The aim is to find the biaxial strain in the (001) plane that brings the minimum direct gap of Ga2O3 (C2/m) to 2.36 eV, within 0.03 eV. We answer this with LDA in GPAW. Before computing these values, we optimize the structures with r2SCAN. The available settings are limited to -3, -2, -1 and 0 %.

A first run at 0 % gives a value of 2.30 eV. Because the first run already sits at the end of the available range and its result is too low, the search continues on the one remaining side with −2 %, which yields 2.55 eV. The runs at −2 % and 0 % fall on either side of the target. We choose −1 %, between them, and find 2.44 eV. Between −1 % and 0 %, two adjacent settings, the result passes the target of 2.36 eV, but neither run lands within the tolerance. We report 0 % as the closest, with 2.30 eV. Linear interpolation places the target at about −0.4 %.